### How the shear strain between [001] and [100] is chosen to give Al2GaAsP2 (Imm2) a wanted band gap

Here it is shown how the shear strain between [001] and [100] can be found at which the band gap of Al2GaAsP2 (Imm2) equals 2.62 eV to within 0.01 eV. Each run is a calculation with PBE0@PBE in GPAW. The structures were not relaxed in these calculations. They had already been relaxed with PBEsol. Calculations can be run only at the following settings: 0, +1.5, +3 and +4.5 %.

First, the calculation is run at +4.5 %, giving 2.52 eV. A value that is too low was found at the first setting, which lies at the edge of the available range. All remaining candidates are on one side of it. +1.5 % is therefore chosen, and the result is 2.71 eV. The next setting is found with a straight line through the last two runs, which meets the target at about +2.9 %. At +3 %, the nearest setting available, a value of 2.62 eV is obtained. The required accuracy has been reached, and the search is finished with three runs.